### SiC (P3m1): finding the right biaxial strain in the (0001) plane for a target strain normal to the plane

At which biaxial strain in the (0001) plane does the strain normal to the plane of SiC (P3m1) come to 0.33 %, give or take 0.05 %? We answer this with r2SCAN runs in the unnamed plane-wave code. The available settings are limited to -2.4, -1.2, +1.2 and +2.4 %, and the answer must be sought among these.

We started at −2.4 % and got 0.46 %. With the value too high and knowing that a crystal that is stretched in a plane usually gets thinner across it, we step over to +1.2 %. That run gives −0.21 %. From a straight line through the two latest results, the target should be near −1.7 %. At −1.2 %, the closest option, the result is 0.22 %. Neither −2.4 % nor −1.2 % gets within the tolerance of the target, although 0.33 % lies between their results and the two settings are neighbours. The nearer one is −1.2 %, with 0.22 %. A straight line through both results crosses 0.33 % at about −1.8 %.